Among 9 crystals of space group Cm, we look for one with a transverse speed of sound of 2.4 km/s, within 0.1 km/s, calculating the transverse speed of sound with PET-MAD-S 1.6 in UPET 0.3.1 for one candidate at a time. We start from the mean nearest-neighbour distance values of the candidates, which earlier calculations have already provided.

```json
[
  {"candidate": "Al5In2Sb3AsP3", "mean nearest-neighbour distance (Å)": 2.494},
  {"candidate": "Al5Ga3Sb4As4", "mean nearest-neighbour distance (Å)": 2.524},
  {"candidate": "Al7AsP6", "mean nearest-neighbour distance (Å)": 2.376},
  {"candidate": "Cd6TeSeS4", "mean nearest-neighbour distance (Å)": 2.697},
  {"candidate": "TaNb5Sb6", "mean nearest-neighbour distance (Å)": 2.799},
  {"candidate": "TiRuCN", "mean nearest-neighbour distance (Å)": 2.020},
  {"candidate": "HfSi4C5", "mean nearest-neighbour distance (Å)": 1.903},
  {"candidate": "Li4La4Si5Ge", "mean nearest-neighbour distance (Å)": 2.715},
  {"candidate": "Cd6TeSe4S", "mean nearest-neighbour distance (Å)": 2.636}
]
```

For crystals of space group Cm, earlier results indicate that the transverse speed of sound is mostly lower where the mean nearest-neighbour distance is larger. We rely on this when choosing candidates. First in line is Al7AsP6. Its transverse speed of sound is 4.3 km/s. The result exceeds the target, which points to a larger mean nearest-neighbour distance. We therefore take TaNb5Sb6 (2.799 Å) and obtain 2.4 km/s. This meets the target of 2.4 km/s within the tolerance, so the search ends with this crystal.